Searching over the pressure for a wanted density of Al4C3 (R-3m)

At which pressure does the density of Al4C3 (R-3m) reach 3.12 g/cm³? We allow a tolerance of 0.01 g/cm³ and find the answer with r2SCAN calculations in VASP. We cannot choose any setting we like here. The only ones we can run are 0, 4, 8, 12 and 16 GPa.

To start, we run the calculation at 4 GPa. It gives 3.06 g/cm³. At this point the result is too low. Here a basic fact helps us: pressure raises the density. Following it, we choose 12 GPa for the next run and obtain 3.18 g/cm³. The last two runs define a straight line, and that line reaches the target near 8.0 GPa. The closest setting on offer is 8 GPa. It gives 3.12 g/cm³. This is within the tolerance, so we stop. In total the search needed three runs.